The question for this entry: which of 15 crystals of space group R3 has a maximum zone-centre phonon frequency without LO shift of 210.67 cm⁻¹, within 20.00 cm⁻¹? We calculate the maximum zone-centre phonon frequency without LO shift with PET-OMAD-S in UPET 0.3.1, one candidate at a time.

For each candidate, the mean nearest-neighbour distance is known from earlier calculations and is given in the following table.

| candidate | mean nearest-neighbour distance (Å) |
|---|---|
| Al6SbAs4P | 2.4406 |
| Li2ZrMoO6 | 1.9335 |
| Mg2HfGeSe6 | 2.6019 |
| MgZnSi2O6 | 1.8179 |
| Ru4Si3Sn | 2.4323 |
| Si13Ge | 2.3538 |
| Zn2Ge2N3Cl3 | 2.0643 |
| CuAuSn2 | 2.6362 |
| MgCdGe2O6 | 1.9313 |
| Ru4Si3Ge | 2.3919 |
| TiAg2WO6 | 1.9576 |
| Al3Ga3WO12 | 1.8910 |
| Ru4Si3Pb | 2.4376 |
| Li2HfMoO6 | 1.9357 |
| Co3PtSi4 | 2.3416 |

Among crystals of space group R3, a larger mean nearest-neighbour distance mostly goes with a lower maximum zone-centre phonon frequency without LO shift, according to earlier results. This tells us where to look first.

We start with TiAg2WO6, which gives 871.12 cm⁻¹. The result is above the target. We move to a larger mean nearest-neighbour distance and pick CuAuSn2 (2.6362 Å), which gives 213.15 cm⁻¹. This is close enough to the target of 210.67 cm⁻¹, and the search ends with this crystal after two runs.